### The volume per atom of ScZnAlC2 (P-4m2) as a function of pressure

Calculations with PBEsol in GPAW 26.7.0 serve to find the pressure that brings the volume per atom of ScZnAlC2 (P-4m2) to 12.60 Å³, to within 0.03 Å³. Calculations are available only at 0, 1.5, 3, 4.5 and 6 GPa, so the answer must be chosen from these settings.

The search begins at 0 GPa with a value of 13.16 Å³. Because pressure lowers the volume per atom, a value that is too high calls for a move to 3 GPa. That setting gives 12.86 Å³. The last two points, joined by a straight line, meet the target at roughly 5.6 GPa. The closest available setting is 6 GPa, with a result of 12.60 Å³. The result is within the tolerance, which ends the search after three runs.